I want the biaxial strain in the (100) plane that brings the mean nearest-neighbour distance of NiPt2IrSi4 (Pm) to 2.389 Å, within 0.001 Å, and I find it through PBE calculations in VASP. The available settings are -0.75, 0, +0.75 and +1.5 %. I cannot run the calculation at any other value.

The run at 0 % comes first and gives 2.396 Å.

So far the result has been too high. Stretching a crystal usually moves its atoms apart, which is why I chose −0.75 % for the next run. The result was 2.389 Å.

That is within the tolerance, so the search stops here.